Target: an electron affinity of 3.914 eV, within 0.050 eV. Candidates: 10 films that contain indium. Method: HSEsol in VASP, one calculation at a time. The crystal structures were relaxed beforehand with a different method, PBEsol. The table lists the band gap of each candidate. The values come from earlier calculations.

```
candidate           crystal structure                     film  band gap (eV)
RbK2In3Te6(101)                     –    8 Å, K at the surface            2.1
Ga2In2AsPN2(11-20)                  –    7 Å, P at the surface            0.4
VInC2(11-20)                      R3m                    8.5 Å            0.8
GaInBP3(11-20)                   P3m1                    3.7 Å            2.3
InP(110)                  zinc blende                    8.3 Å            1.9
GaIn3N4(010)                       Cm                    5.2 Å            1.4
TaInO4(001)                      P2/c                    5.2 Å            4.4
ScAlIn2N4(010)                      –    8 Å, N at the surface            2.2
Cs2RbIn3Te6(101)                    –   8 Å, Cs at the surface            2.0
In3Au2I5(001)                       –  12 Å, Au at the surface            1.7
```

Earlier results for films that contain indium show a trend. Those with a larger band gap mostly have a smaller electron affinity. This guides the choice. First candidate: ScAlIn2N4(010), giving 3.382 eV. The last result is too low. So a crystal with a smaller band gap is next: GaIn3N4(010), with 1.4 eV. It gives 4.579 eV. Draw a straight line through the last two results. The target falls at a band gap of roughly 1.8 eV. Next: InP(110), with 1.9 eV. It gives 3.784 eV. A straight line through the last two results puts the target at a band gap of about 1.8 eV. Of the candidates left, In3Au2I5(001) comes nearest, at 1.7 eV. It gives 4.330 eV. Summary of the search. Expected range of the band gap: 1.7 eV to 1.9 eV. Untried candidates in that range: none. Closest result: InP(110), with 3.784 eV. The search ends without finding the wanted crystal.